## Picking a crystal by effective hole mass from among crystals of space group P3m1

Let's find a crystal among 10 crystals of space group P3m1 whose effective hole mass is 0.21 mₑ, within 0.03 mₑ. We run VASP 6.6.1 with TPSS on one candidate at a time.

Earlier calculations give us the band gap of every candidate, as listed here:

```
candidate    band gap (eV)
Al2Ga3InAs6           0.34
Cs3SbAsBr9            2.22
Pb2SeS                1.30
Ga3InN4               0.52
HfSiC2                1.18
InBN2                 0.63
MgCd2Se2S             0.44
TiSiC2                0.99
Al5InN6               1.28
ZrSiC2                0.87
```

To choose the next candidate, we lean on earlier results for crystals of space group P3m1, which show that those with a larger band gap mostly have a larger effective hole mass.

First up is Al5InN6, with an effective hole mass of 0.76 mₑ.

The result exceeds the target, so a smaller band gap is needed. MgCd2Se2S has 0.44 eV and gives 0.54 mₑ.

The result exceeds the target. The next choice, Al2Ga3InAs6, has a smaller band gap of 0.34 eV and gives 0.15 mₑ.

Let's take stock after three runs. Going by the results so far and the rule we used to steer the search, the crystal we want should have a band gap between 0.34 eV and 0.44 eV. None of the candidates we haven't tried yet falls in that window, so the search ends here without a match. The closest we got was Al2Ga3InAs6, at 0.15 mₑ.